This problem asks for the biaxial strain in the (0001) plane that brings the volume per atom of Sn2SeS3 (P3m1) to 23.154 Å³, within 0.050 Å³. Each run is a PET-OMat-S+D3(BJ) calculation in UPET 0.3.1. Calculations can be carried out only at the following settings: -2, -1, 0, +1 and +2 %.

The first run, at 0 %, gives 23.477 Å³. The result so far is too high, and since stretching a crystal usually gives it more volume, the setting -1 % is the appropriate next step. It gives 23.164 Å³. This meets the target: at -1 %, the result is 23.164 Å³, after two runs in total.